## Matching a desired density within a set of crystals of two elements

Among 12 crystals of two elements, I looked for one with a density of 17.8 g/cm³ within 0.2 g/cm³, calculating the density with PBEsol in CP2K 2026.2 for one candidate at a time. The candidates and their known mean atomic masses are shown in the table below.

| candidate | mean atomic mass (u) |
|---|---|
| PdSn (P6/mmm) | 113 |
| PdSi (Pnma) | 67 |
| RuAs (wurtzite) | 88 |
| Rh2Sb (antifluorite) | 109 |
| MnO2 (Pnnm) | 29 |
| Re7Mo3 (P3m1) | 159 |
| SrO (rock salt) | 52 |
| SrIn2 (P6/mmm) | 106 |
| HgS (wurtzite) | 116 |
| GaCo (CsCl type) | 64 |
| Pd2Ge (P6_3/mmc) | 95 |
| NbO2 (rutile) | 42 |

The choice of candidates was guided by earlier results for crystals of two elements, in which a higher mean atomic mass was mostly accompanied by a higher density.

The search opened with MnO2, which yielded 5.3 g/cm³. That is too low. Moving to a higher mean atomic mass, I calculated Re7Mo3, whose mean atomic mass is 159 u, and found 17.8 g/cm³. This crystal is therefore the one I was looking for.